Our target is a mean nearest-neighbour distance of 2.5708 Å for Mn2ZnCdSe4 (Pm), within 0.0020 Å. We vary the biaxial strain in the (100) plane and calculate each setting with MACE-MPA-0 in MACE. Here the calculation accepts only a few settings, namely -1.5, 0, +1.5 and +3 %.

The first run, at 0 %, gives 2.5479 Å.

The value so far is too low. Since stretching a crystal usually moves its atoms apart, we move to +1.5 %, which gives 2.5597 Å.

A straight line through the last two runs reaches the target at about +2.9 %. The nearest available setting is +3 %, which gives 2.5704 Å.

With this value inside the tolerance, the search is complete after three runs.

Here are all the runs from this section, in the order we carried them out.

```
strain (%)  mean nearest-neighbour distance (Å)
0                                        2.5479
1.5                                      2.5597
3                                        2.5704
```